# Searching crystals that contain copper for a target elastic constant C11

Among 14 crystals that contain copper, we want one whose elastic constant C11 comes to 73.86 GPa, within 7.00 GPa. Calculations run one candidate at a time with SevenNet-0 in SevenNet 0.13.0. Earlier calculations give the volume per atom of each candidate, listed below.

```json
[
  {"candidate": "CuAg2Sn (P3m1)", "volume per atom (Å³)": 18.72},
  {"candidate": "Ta3Cu2 (I4/mmm)", "volume per atom (Å³)": 15.97},
  {"candidate": "SrScCu10 (P6/mmm)", "volume per atom (Å³)": 14.99},
  {"candidate": "HfCuSb (half-Heusler)", "volume per atom (Å³)": 22.95},
  {"candidate": "MgCuBi (half-Heusler)", "volume per atom (Å³)": 22.44},
  {"candidate": "Co3Ni3Cu2 (P4mm)", "volume per atom (Å³)": 11.13},
  {"candidate": "TiCu2SnO6 (R3)", "volume per atom (Å³)": 11.31},
  {"candidate": "CdCu2SiO4 (P-3m1)", "volume per atom (Å³)": 12.14},
  {"candidate": "Fe2Co3Cu3 (P4mm)", "volume per atom (Å³)": 11.42},
  {"candidate": "TiNbCu2 (P4mm)", "volume per atom (Å³)": 14.70},
  {"candidate": "CuMo3 (R-3m)", "volume per atom (Å³)": 14.95},
  {"candidate": "Al2CuPtRu2 (P4mm)", "volume per atom (Å³)": 13.59},
  {"candidate": "Zr3Ga2Cu4 (P-62m)", "volume per atom (Å³)": 16.20},
  {"candidate": "Cu2AgSn (F-43m)", "volume per atom (Å³)": 16.30}
]
```

For crystals that contain copper, earlier calculations suggest that the volume per atom and the elastic constant C11 tend to move in opposite directions: a larger volume per atom mostly means a lower elastic constant C11. That guides which candidate to try.

We start with Zr3Ga2Cu4, which gives an elastic constant C11 of 161.26 GPa. Being too high, this points towards a larger volume per atom. The candidate MgCuBi, with a volume per atom of 22.44 Å³, gives 77.07 GPa. This is the crystal we were looking for, so the search stops here.